For GaN (zinc blende), we vary the share of Ga replaced by B until the lattice parameter a matches 3.84 Å within 0.04 Å. All runs use PBEsol in Quantum ESPRESSO. The available settings are limited to 0, 25, 75 and 100 %.

At 25 %, the first calculation yields 4.28 Å.

The result lies above the target, so we probe 75 % to see which way the value moves. This run gives 3.85 Å.

The result meets the target of 3.84 Å within the tolerance, so the search stops after two runs.